**Looking among crystals that contain beryllium for one with a given band gap**

The question is which of 13 crystals that contain beryllium has a band gap of 3.16 eV, within 0.10 eV. The band gap is calculated with SCAN in GPAW 26.7.0, one candidate at a time. Based on earlier calculations, the candidates have the following mean nearest-neighbour distance:

```
candidate       structure  mean nearest-neighbour distance (Å)
BeTe             wurtzite                               2.4397
BeSe          zinc blende                               2.2343
BeSe            rock salt                               2.4566
K2Be2SbAs           P-6m2                               2.7139
Be2SiGeAs2P2           P1                               2.2218
K2Be2AsP            P-6m2                               2.5866
Be4SeS3             P-43m                               2.1319
BePd            CsCl type                               2.4264
BeGeP2              I-42d                               2.2116
Be2SiGeAs4            I-4                               2.2877
Sc2BeP2S            P-6m2                               2.3093
BeSe             wurtzite                               2.2322
BeO              wurtzite                               1.6492
```

Going by earlier results for crystals that contain beryllium, those with a larger mean nearest-neighbour distance mostly have a smaller band gap. This guides which one to try.

Starting with BeTe, the result is 2.47 eV. The value falls short, so the choice falls on Sc2BeP2S, which has a smaller mean nearest-neighbour distance of 2.3093 Å. It gives 0.77 eV. Against expectation, Sc2BeP2S lands further from the target, which shows that mean nearest-neighbour distance isn't the only factor. Since the result is below the target, I picked BeGeP2, with a smaller mean nearest-neighbour distance of 2.2116 Å, and got 1.14 eV. Based on a straight line through the previous two results, a mean nearest-neighbour distance of about 1.6782 Å should do it. That makes BeO (1.6492 Å) the best choice left, and it gives 8.39 eV. A straight line through the last two results puts the target at a mean nearest-neighbour distance of about 2.0549 Å. Of those left, Be4SeS3 comes nearest (2.1319 Å), and it gives 3.13 eV. It falls within the tolerance, so the crystal has been found.